The mean nearest-neighbour distance of BaAl4 (I4/mmm) as a function of pressure: work so far

Using PBEsol in GPAW 26.7.0, we search for the pressure that brings the mean nearest-neighbour distance of BaAl4 (I4/mmm) to 2.822 Å, accepting any result within 0.007 Å. The setup allows runs at 0, 2, 4 and 6 GPa only, and nothing in between.

At 2 GPa, the starting point, the result is 2.807 Å. Our current value was too low. Physics helps here: pressure usually brings the atoms closer together. That fixes the side of the next setting, 0 GPa, and the run there gave 2.840 Å. The target of 2.822 Å lies between the results for 0 GPa and 2 GPa, which are neighbouring settings, but neither result falls within the tolerance. The closest is 2 GPa, at 2.807 Å. A straight line between the two results reaches the target at about 1.1 GPa.